The target is a density of 16.541 g/cm³ with a tolerance of 0.500 g/cm³, among 12 crystals of two elements. Calculations use PBEsol in VASP 6.6.1, one candidate at a time. The mean atomic mass of each candidate is known in advance and given below.

| candidate | structure | mean atomic mass (u) |
|---|---|---|
| CuRu5 | P-6m2 | 94.82 |
| InP | WC type | 72.90 |
| Ti3Se4 | C2/m | 65.64 |
| TaAl2 | I4/mmm | 78.30 |
| ZnPd | P4/mmm | 85.90 |
| Fe3S4 | Fd-3m | 42.25 |
| W4C3 | R-3m | 110.20 |
| TaGa2 | P6/mmm | 106.80 |
| TiS2 | Fd-3m | 37.33 |
| Fe3Ge | P6_3/mmc | 60.04 |
| Al4Rh3 | I4/mmm | 59.52 |
| LiPt8 | I4/mmm | 174.18 |

Earlier calculations on crystals of two elements show mean atomic masses and densities rising mostly together: a higher mean atomic mass tends to come with a higher density. The search relies on this. We begin with TiS2. Its density comes out as 3.351 g/cm³. The value is too low. Moving to a higher mean atomic mass, we take W4C3, whose mean atomic mass is 110.20 u, and obtain 16.397 g/cm³. The result meets the target, so this crystal ends the search.